# Al2CuRu (P4/mmm): density against biaxial strain in the (100) plane

Problem: find the biaxial strain in the (100) plane at which the density of Al2CuRu (P4/mmm) reaches 6.973 g/cm³ within 0.010 g/cm³. The density is calculated with PBEsol in SIESTA. Runs can be performed at -3, -2, -1 and 0 %, and at no other setting.

Run 1: at 0 %, result 6.910 g/cm³. The current result is too low, and stretching a crystal usually lowers its density. The search therefore moves to -1 %. Result: 6.977 g/cm³. The tolerance is met, and no further runs are needed. The search took two runs. Exact 6.973 g/cm³: about -0.94 %, by interpolation between runs.